Calculations with rSCAN in VASP are used to search 14 crystals that contain phosphorus for one with a minimum direct gap of 1.79 eV, within 0.05 eV. Only one candidate is calculated at a time. The calculations were performed on structures previously relaxed with PBEsol.

Values of mean atomic mass, already available for all candidates, are listed here.

| candidate | mean atomic mass (u) |
|---|---|
| GaInP2 (Pmn2_1) | 61.62 |
| AlGa4As3P2 (R3m) | 59.26 |
| Al3Ga3InP7 (Cm) | 44.41 |
| CaZn2P2 (P-3m1) | 46.56 |
| AlInP2 (P3m1) | 50.94 |
| AlGa7P8 (P-4m2) | 47.68 |
| Rb2Zr2Au2PN3 (Fmm2) | 82.03 |
| ZnSnAsP (P3m1) | 72.50 |
| Ga5InP6 (Cm) | 54.11 |
| AgP2 (P2_1/c) | 56.61 |
| AlGa2SbP2 (Cm) | 58.36 |
| Al5As2P3 (Imm2) | 37.77 |
| BaPO3 (P2_1/c) | 43.26 |
| Al5InAs3P3 (P1) | 47.28 |

Earlier results for crystals that contain phosphorus show that those with a higher mean atomic mass mostly have a smaller minimum direct gap. This is used to guide the choice of the next candidate. For GaInP2, taken first, the minimum direct gap comes out as 1.51 eV. As the result is too low, AlGa4As3P2 is taken next, its mean atomic mass of 59.26 u being lower. The calculation gives 1.34 eV. The rule of thumb is not followed by AlGa4As3P2, whose result lies further from the target. Factors other than the mean atomic mass must therefore play a part, and the search is continued. Since the result falls short of the target, the next candidate should have a lower mean atomic mass. Ga5InP6 is chosen (54.11 u), and 1.56 eV is obtained. If the last two results are joined by a straight line, the target corresponds to a mean atomic mass of roughly 48.73 u. Among those not yet calculated, AlGa7P8 (47.68 u) is nearest, and the result is 1.83 eV. Since the target of 1.79 eV is met within the tolerance, this crystal is taken as the answer.